Progress on adjusting share of Pt replaced by Pd to bring the density of states near the Fermi level of CrPt3 (Cu3Au type) to a target value

The question for CrPt3 (Cu3Au type) is at which share of Pt replaced by Pd its density of states near the Fermi level reaches 1.221 states/eV per atom, within 0.005 states/eV per atom. We answer it with r2SCAN calculations in the unnamed code. The available settings are 0, 33.3, 50, 83.3 and 100 %, and any answer must come from this list.

The first run, at 83.3 %, gives 1.208 states/eV per atom. This is too low. A single run says nothing about which way the value moves, so we tried 100 % as well and got 1.231 states/eV per atom. Settings 83.3 % and 100 % sit next to each other and their results enclose the target of 1.221 states/eV per atom. Neither is close enough to count. The nearer one is 100 %, which gave 1.231 states/eV per atom. Drawing a straight line between the two results, the target would be met at roughly 93 %.